We want to find the pressure at which YNbO4 (P-4m2) has a volume per atom of 11.34 Å³, to within 0.04 Å³, using PBE in GPAW. Because runs can only be done at 0, 4, 8 and 12 GPa, the question has to be settled at one of these settings.

Starting from 0 GPa, the result is 11.64 Å³.

Our current value is too high. Physics points the way here: pressure lowers the volume per atom. Following that, we moved to 4 GPa and obtained 11.36 Å³.

That is close enough to the target of 11.34 Å³, and no further runs are needed.